### Finding the share of As replaced by Si at which Ga3AlAs4 (Amm2) reaches a target lattice parameter a

Target: a lattice parameter a of 4.027 Å ± 0.003 Å for Ga3AlAs4 (Amm2). Runs with PBE in GPAW 26.7.0 vary the share of As replaced by Si until the target is met. Runs are possible only at 0, 6.25, 12.5 and 25 %.

A run at 12.5 % opens the search with 4.068 Å. The value lies above the target, and a single point gives no direction. We therefore try 6.25 % and get 4.070 Å. The change goes the wrong way. On the other side, at 25 %, the value is 4.026 Å. This meets the target of 4.027 Å within the tolerance, and the search stops.